We want to know the biaxial strain in the (001) plane at which Mn2Cd4Te3Se3 (Pm) has a band gap of 1.226 eV, to within 0.005 eV. The runs below were done with HSE06 in VASP. Before these calculations, all structures had been relaxed with PBE. Results can be looked up for the settings -3.6, -2.4, -1.2 and 0 %, but not for any intermediate setting.

We start at 0 %, which gives 1.269 eV.

With the first run at the edge of the range and its value too high, there is just one direction left. We continue with -2.4 % and obtain 1.224 eV.

The result lies within the tolerance, and no further runs are needed.